The question here is at which uniaxial strain along x the volume per atom of Au (fcc) reaches 16.7 Å³, within 0.1 Å³. Calculations with PBEsol in the unnamed plane-wave code are used to answer it. Calculations are available only at the following settings: -3.72, -2.17, -0.57, 0 and +1.25 %.

The first run, at 0 %, gives 17.0 Å³.

With the result too high, we can rely on a simple physical fact: stretching a crystal usually gives it more volume. The setting that this suggests next is -2.17 %, and it gives 16.6 Å³.

This is close enough to 16.7 Å³ to end the search, which took two runs in total.

An interpolation between the runs places the exact value of 16.7 Å³ at roughly -1.628 %.